Which biaxial strain in the (001) plane gives NaLiSe (half-Heusler) a band gap of 4.12 eV, within 0.01 eV? Calculations with PBE0@PBE, carried out in GPAW 26.7.0, settle this. Before these calculations, all structures had been relaxed with PBE. Runs can be carried out at -2.25, -1.5, -0.75 and 0 %, and at no other setting.

The initial run is made at 0 % and gives 4.04 eV. The opening run, at an outermost setting, returned a value below the target. All remaining candidates lie on one side of it. The search continues with -1.5 %, which gives 4.10 eV.

A linear estimate based on the two most recent runs gives about -2.00 %. The nearest setting available is -2.25 %, and the result there is 4.12 eV. This meets the target of 4.12 eV within the tolerance. Three runs were needed in total.